Identifying a crystal with a chosen formation energy among crystals of three elements

The formation energy is to be calculated, candidate by candidate, for 10 crystals of three elements until one matches −0.468 eV/atom within 0.100 eV/atom. All runs use PBE+U in VASP 6.6.1. Below, each candidate is given with its volume per atom from prior calculations.

```
candidate  structure  volume per atom (Å³)
Eu3Ga4Si6      P-3m1                  22.2
K2VO3           Cmcm                  16.3
KFe2F7          Cmmm                  13.2
GdGaCo          Pnma                  21.1
Eu2FeO3         C2/c                  15.7
Na4NiO3           Cc                  14.9
RbFeO2        Pna2_1                  18.1
MgV2O4        I4_1/a                  11.2
Cr4Bi2O11       C2/m                  11.9
Gd2Ga8Co      P4/mmm                  18.6
```

Among crystals of three elements, previous calculations indicate that those with a larger volume per atom tend to have a higher formation energy. The search uses this trend.

The search begins with GdGaCo. Its calculated formation energy is −0.268 eV/atom. Since the value lies above the target, we choose Gd2Ga8Co, a crystal with a smaller volume per atom (18.6 Å³). It returns −0.462 eV/atom. This is the crystal sought, and the search ends after two runs.